# Searching among crystals of space group P-62m that contain platinum for a prescribed formation energy

Among 9 crystals of space group P-62m that contain platinum, we look for one whose formation energy comes to −1.13 eV/atom within 0.03 eV/atom, calculating the formation energy with r2SCAN in the unnamed code for one candidate after another. Previous calculations have already established the volume per atom of the candidates, and these values are listed here.

\begin{tabular}{lr}
\hline
candidate & volume per atom (Å³) \\
\hline
Pt5Mo & 15.25 \\
Pt2Ge & 15.48 \\
Sc3Al3Ga2Pt & 17.63 \\
ThPtPb & 24.60 \\
PdPtSi & 14.41 \\
LaInPt & 24.00 \\
Zr3Al3Cu2Pt & 16.93 \\
PtRu2 & 14.08 \\
Pt2Si & 14.57 \\
\hline
\end{tabular}

Earlier results for crystals of space group P-62m that contain platinum show that those with a larger volume per atom mostly have a lower formation energy. This guides the choice among the candidates.

The first candidate is Zr3Al3Cu2Pt, whose formation energy comes out as −0.72 eV/atom.

To bring the result down, a crystal with a larger volume per atom is chosen, namely LaInPt at 24.00 Å³, and it yields −1.11 eV/atom.

With this value inside the tolerance, the crystal in question has been found.